Candidates: 11 crystals that contain cadmium. Wanted: a density of states near the Fermi level of 0.19 states/eV per atom, allowing 0.01 states/eV per atom. Each is calculated in turn with r2SCAN in VASP 6.6.1. Geometries: taken from a prior relaxation with r2SCAN+rVV10.

Before starting, the mean atomic mass of each crystal is available, as follows.

```
candidate	mean atomic mass (u)
Cd2TeSe (P4/nmm)	108
Cd3Te2Se (P-3m1)	112
CdSnSe2 (P4mm)	97
CdGeSe2 (P4mm)	86
MgCdO2 (P4/nmm)	42
ZnCdO2 (P4/mmm)	52
CdPbSe2 (P4mm)	119
CdPbSe2 (P-6m2)	119
CdSnSe2 (P-6m2)	97
Cd3GeO4 (Cm)	59
CdSnTeSe (Pm)	109
```

In earlier results for crystals that contain cadmium, a higher density of states near the Fermi level was mostly found together with a higher mean atomic mass. This steers the choice.

For Cd2TeSe, taken first, the calculated density of states near the Fermi level is 0.21 states/eV per atom.

Since the last result is too high, tried CdSnSe2 (P-6m2) (a lower mean atomic mass, 97 u) and got 0.20 states/eV per atom.

Match found: this is the crystal that was looked for. Search closed.